**Finding a suitable Young's modulus among crystals that contain zirconium**

This page records a search among 10 crystals that contain zirconium for a Young's modulus of 136 GPa (tolerance 7 GPa). Each candidate was calculated individually with PBEsol as implemented in CP2K 2026.2. For each candidate, the formation energy has already been calculated. These values are collected below.

| candidate | structure | formation energy (eV/atom) |
|---|---|---|
| ZrAg | P4/nmm | -0.16 |
| BaZrO3 | cubic perovskite | -3.39 |
| ZrO2 | P4_2/nmc | -3.52 |
| Ba2ZrTiO6 | Fm-3m | -3.31 |
| ZrPb2O6 | P-3m1 | -1.59 |
| Ba2ZrNbO6 | Fm-3m | -3.16 |
| ZrAg | P4/mmm | -0.07 |
| ZrC | zinc blende | -0.25 |
| Zr3VC4 | Pm-3m | -0.69 |
| Ba2ZrSnO6 | P4/mmm | -2.79 |

The selection is guided by earlier results for crystals that contain zirconium: in these, a higher formation energy mostly goes with a lower Young's modulus.

A first calculation on ZrO2 yields 201 GPa. The value lies above the target. Ba2ZrSnO6, whose formation energy is higher at -2.79 eV/atom, is therefore calculated next and gives 236 GPa. Against the rule of thumb, Ba2ZrSnO6 takes the result further from the target. This indicates that the formation energy does not account for everything, and the search is continued. To lower the result, a candidate with a higher formation energy is needed. ZrPb2O6, at -1.59 eV/atom, gives 152 GPa. As the result exceeds the target, the search moves to a higher formation energy. The next candidate, Zr3VC4 (-0.69 eV/atom), yields 427 GPa. The result for Zr3VC4 does not follow the expected trend and moves away from the target. The formation energy is therefore only a partial guide, and further candidates are considered. The next candidate is ZrAg (P4/nmm), selected for its higher formation energy of -0.16 eV/atom, since the previous value was too high. Its result is 140 GPa. Since the value is within the tolerance, this crystal is identified as the one sought, and no further candidates need to be examined.